Finding the share of In replaced by Ga at which InP (zinc blende) reached a chosen band gap

The task was to find the share of In replaced by Ga that brought the band gap of InP (zinc blende) to 0.939 eV, within 0.040 eV. Each run was an LDA calculation done in GPAW. We could only run calculations at 0, 25, 50, 75 and 100 %, so we limited the search to these settings.

We started at 75 % and got 1.183 eV. We were above the target and did not yet know the direction, so we tested 50 %. The result was 0.929 eV. Since this was close enough to the target of 0.939 eV, no further runs were needed. For reference, interpolation between the runs suggested that exactly 0.939 eV lay at about 51.0 %.